The task was to identify which of 11 crystals of space group P3m1 has a density of 5.2 g/cm³ within 0.1 g/cm³. The density was computed successively for individual candidates with PET-OMat-S+D3(BJ) in UPET. For all candidates, the mean atomic mass is known in advance, as listed below.

| candidate | mean atomic mass (u) |
|---|---|
| In3As2P | 87.5 |
| ZrSeS | 67.4 |
| Zn3HgSe4 | 89.1 |
| Al2InAs3 | 65.6 |
| GaAl3N4 | 25.8 |
| ZrSn2Se2S4 | 68.3 |
| ZnSnS3 | 56.1 |
| ZnCdNCl | 56.8 |
| AlGa2InSe4 | 74.6 |
| In8P3N5 | 67.6 |
| ScAl3N4 | 22.7 |

The choice of candidates was guided by earlier results for crystals of space group P3m1, in which a higher mean atomic mass mostly goes with a higher density.

The calculation for ScAl3N4, taken first, gives 3.3 g/cm³. The value lies below the target. The next candidate, AlGa2InSe4, has a higher mean atomic mass of 74.6 u and gives 4.8 g/cm³. A straight line through the two most recent results meets the target at a mean atomic mass near 88.4 u. The nearest remaining candidate, Zn3HgSe4 with 89.1 u, gives 6.1 g/cm³. To lower the result, we selected a crystal with a lower mean atomic mass: In3As2P, at 87.5 u. Its calculation yields 5.3 g/cm³. With the tolerance met, this crystal is identified as the one sought.